## Target strain normal to the plane for Zn3HgS4 (P-4m2): a scan over biaxial strain in the (001) plane

The target is a strain normal to the plane of −1.415 % for Zn3HgS4 (P-4m2), with a tolerance of 0.300 %. The setting varied is the biaxial strain in the (001) plane. Each run uses Stillinger-Weber in LAMMPS. Only the settings -2.4, -1.2, +1.2 and +2.4 % were available for the runs.

At +2.4 %, the calculation yields −2.936 %.

The result so far is too low. It is known that a crystal that is stretched in a plane usually gets thinner across it. The next run therefore uses −1.2 %. It gives 1.494 %.

By a linear estimate, the target lies at roughly +1.2 %. The run is made at +1.2 %, the nearest available setting. It returns −1.471 %.

The result is within the tolerance. No further runs are needed.

The following table repeats each run from the text above in sequence.

<table>
<tr><th>strain (%)</th><th>normal strain (%)</th></tr>
<tr><td>2.4</td><td>−2.936</td></tr>
<tr><td>−1.2</td><td>1.494</td></tr>
<tr><td>1.2</td><td>−1.471</td></tr>
</table>